An ionisation energy of 4.66 eV, within 0.07 eV, was sought among 8 films with (110) faces by calculating one candidate at a time with BLYP in SIESTA. Relaxation of the crystal structures had been carried out with PBE before these calculations. The band gap of each candidate, as known from earlier calculations, is listed in the following table.

| candidate | crystal structure | film | band gap (eV) |
|---|---|---|---|
| InP(110) | – | 8 Å, P at the surface | 1.25 |
| In2AsP(110) | – | 8 Å, As at the surface | 1.09 |
| SiO2(110) | C222_1 | 13.2 Å | 1.50 |
| Cs3K2Cl5(110) | P4/mmm | 8.6 Å | 4.51 |
| Pb6SeS5(110) | P2/m | 7.4 Å | 0.95 |
| In2PN(110) | – | 8 Å, N at the surface | 0.21 |
| Lu2Si2O7(110) | C2/m | 16.0 Å | 4.13 |
| In2SbP(110) | – | 8 Å, Sb at the surface | 0.67 |

Among films with (110) faces, a larger band gap has been found in earlier results to go mostly with a higher ionisation energy, and the choice of candidates was guided accordingly.

1. A value of 4.82 eV was obtained for the first candidate, Cs3K2Cl5(110).
2. Too high a result led to the choice of a crystal with a smaller band gap, namely Lu2Si2O7(110) (4.13 eV), which yielded 6.24 eV.
3. Against the rule of thumb, Lu2Si2O7(110) led away from the target. The band gap is thus not the sole factor, and further candidates were considered. A crystal with a smaller band gap was needed after this high value, and In2AsP(110), at 1.09 eV, was calculated, giving 4.62 eV.

The search was accordingly concluded, this crystal being the one that was looked for.